Tungsten-doped crystals: picking a crystal with the desired substitution energy

The task is to find, among 14 tungsten-doped crystals, one whose substitution energy is 1.88 eV within 0.09 eV. The substitution energy comes from rev-vdW-DF2 calculations in VASP, run for one candidate at a time. Earlier calculations give the change in volume per atom for every candidate, listed below.

<table>
<tr><th>candidate</th><th>crystal structure</th><th>defect</th><th>change in volume (%)</th></tr>
<tr><td>ReNCl4</td><td>I4</td><td>W-doped, cell of 24 atoms</td><td>−0.1</td></tr>
<tr><td>ZrMoS4</td><td>P-6m2</td><td>W-doped, cell of 24 atoms</td><td>0.0</td></tr>
<tr><td>MoTe2</td><td>P6_3/mmc</td><td>W-doped, +2% biaxial strain in the (0001) plane, cell of 24 atoms</td><td>0.0</td></tr>
<tr><td>MoO3</td><td>P2_1/m</td><td>W-doped, cell of 32 atoms</td><td>−0.1</td></tr>
<tr><td>VCoTe4</td><td>P-6m2</td><td>W-doped, cell of 24 atoms</td><td>−0.3</td></tr>
<tr><td>VSbSe4</td><td>P-6m2</td><td>W-doped, +2% biaxial strain in the (0001) plane, cell of 24 atoms</td><td>0.0</td></tr>
<tr><td>MoSe2</td><td>P6_3/mmc</td><td>W-doped, cell of 24 atoms</td><td>0.1</td></tr>
<tr><td>MoTeSe</td><td>P-6m2</td><td>W-doped, cell of 24 atoms</td><td>0.1</td></tr>
<tr><td>Mo4Te7Se</td><td>P3m1</td><td>W-doped, cell of 36 atoms</td><td>0.0</td></tr>
<tr><td>NbSeS</td><td>P-3m1</td><td>W-doped, cell of 24 atoms</td><td>−0.5</td></tr>
<tr><td>SnSe2</td><td>CdI2 type</td><td>W-doped, cell of 27 atoms</td><td>−1.7</td></tr>
<tr><td>TaMoSe4</td><td>P-6m2</td><td>W-doped, cell of 24 atoms</td><td>0.1</td></tr>
<tr><td>Mo4Se7S</td><td>P3m1</td><td>W-doped, cell of 36 atoms</td><td>0.1</td></tr>
<tr><td>HfTeSe</td><td>P-6m2</td><td>W-doped, cell of 24 atoms</td><td>−3.1</td></tr>
</table>

The choice follows a trend seen in earlier results for tungsten-doped crystals: those with a larger change in volume per atom mostly have a lower substitution energy.

First up is W-doped ReNCl4. Its substitution energy comes out at −0.33 eV.

The result is below the target, so I moved to a crystal with a smaller change in volume per atom, namely W-doped SnSe2 at −1.7 %. It gives 0.64 eV.

That is too low, so the next pick has a smaller change in volume per atom: W-doped HfTeSe, with −3.1 %. It gives 3.26 eV.

After three runs, the search ends without a match. Going by the results so far and the rule that guided the search, the crystal we want should have a change in volume per atom between −3.1 % and −1.7 %, but none of the untried candidates falls in that window. The closest result was that of W-doped SnSe2, at 0.64 eV.